Which of 9 crystals that contain titanium has a Young's modulus of 84.66 GPa, within 0.40 GPa? Candidates are calculated one by one, using PBE+D3(BJ) in VASP.

The volume per atom of each candidate is known from earlier calculations and is listed below.

| candidate | volume per atom (Å³) |
|---|---|
| ZrTiSe4 (P-3m1) | 22.3 |
| TiTe2 (CdI2 type) | 25.1 |
| ZrTi2S6 (P-3m1) | 19.3 |
| TiPI (P3m1) | 22.9 |
| ZrTiS6 (Pm) | 19.1 |
| HfTiTe4 (P-3m1) | 26.8 |
| ZrHf2TiBr4N4 (Fmm2) | 20.4 |
| TiS2 (Fd-3m) | 18.4 |
| HfTiSe3S (P3m1) | 21.8 |

Earlier results for crystals that contain titanium show that those with a larger volume per atom mostly have a lower Young's modulus. This guides the choice of candidates.

First candidate: HfTiTe4, giving a Young's modulus of 63.83 GPa. Next comes TiS2, chosen for its smaller volume per atom of 18.4 Å³ because the last result was too low, and it yields 84.72 GPa. This crystal fits the target, and the search stops here.